The question is at which pressure the longitudinal speed of sound of SnAs (rock salt) reaches 4.031 km/s. A tolerance of 0.010 km/s is allowed. Calculations with PET-OMAD-S in UPET 0.3.1 answer it. Only the following settings can be computed: 0, 1, 2, 3 and 4 GPa.

The first run is at 3 GPa. It gives 4.165 km/s. This is too high. One run does not show which way to go. A second run at 4 GPa gives 4.230 km/s. From the last two runs, a straight line gives about 0.9 GPa. We take 1 GPa, the nearest setting. It returns 4.037 km/s. This is within the tolerance. The search ends.